This search goes through 9 films with (11-20) faces for a surface energy of 0.87 J/m², within 0.02 J/m². MACE-MPA-0 calculations in MACE 0.3.16 treat one candidate at a time.

From earlier calculations, the mean nearest-neighbour distance is known for every candidate:

| candidate | crystal structure | film | mean nearest-neighbour distance (Å) |
|---|---|---|---|
| InCuO2(11-20) | R-3m | 9.9 Å | 1.929 |
| LiBiO3(11-20) | R-3c | 10.8 Å | 1.976 |
| HfWN2(11-20) | P-6m2 | 4.4 Å | 2.065 |
| Li2AlAuAs2(11-20) | R3m | 6.4 Å | 2.499 |
| Ga2O3(11-20) | R-3 | 10.2 Å | 1.852 |
| InBP2(11-20) | P3m1 | 7.3 Å | 2.089 |
| Ga2SbP(11-20) | P3m1 | 8.3 Å | 2.435 |
| ScCuTe2(11-20) | P3m1 | 8.5 Å | 2.641 |
| TeO3(11-20) | R-3c | 7.6 Å | 1.906 |

In earlier results for films with (11-20) faces, mean nearest-neighbour distance and surface energy mostly move in opposite directions. A candidate with a larger mean nearest-neighbour distance is therefore expected to have a lower surface energy.

For Ga2SbP(11-20), the first candidate, the surface energy comes out as 0.36 J/m². Below the target. InBP2(11-20) has a smaller mean nearest-neighbour distance, 2.089 Å, and gives 0.01 J/m². InBP2(11-20) breaks the rule of thumb by moving away from the target. The mean nearest-neighbour distance is not the only factor. The search continues from here. Since the value is too low, Ga2O3(11-20) is tried next for its smaller mean nearest-neighbour distance of 1.852 Å. It gives 0.87 J/m². That matches 0.87 J/m² within the tolerance. The search stops after three runs.